## Finding the biaxial strain in the (111) plane that gives CaAu5 (F-43m) a target volume per atom

Calculations with PBEsol in the unnamed plane-wave code are used to find out at which biaxial strain in the (111) plane the volume per atom of CaAu5 (F-43m) equals 18.768 Å³, to within 0.030 Å³. The set of settings for which runs can be carried out is fixed to -3, -2, -1 and 0 %.

Starting at 0 %, the calculation returns 19.171 Å³. The current result is too high. Since stretching a crystal usually gives it more volume, the next setting is chosen on the side that corrects this, which is -2 %. It gives 18.768 Å³. That is close enough to the target of 18.768 Å³, and the search stops after two runs.